Finding the pressure at which Al3Cu3Ir2 (P-6m2) reaches a chosen lattice parameter c

Using MACE with MACE-MPA-0, several runs were made to find the pressure at which Al3Cu3Ir2 (P-6m2) has a lattice parameter c of 7.6351 Å, allowing a difference of 0.0070 Å. Calculations can only be carried out at the following settings: 0, 2, 4, 6 and 8 GPa.

The first run, at 0 GPa, gives 7.7443 Å. The current result is too high. From physics it is known that pressure usually shortens the lattice parameters. Following this, the next run used 2 GPa and gave 7.7070 Å. From the last two runs, a straight line would reach the target near 5.9 GPa. Since the nearest available setting is 6 GPa, the next run uses it and gives 7.6397 Å. This is within the tolerance of the target, so the search ends here.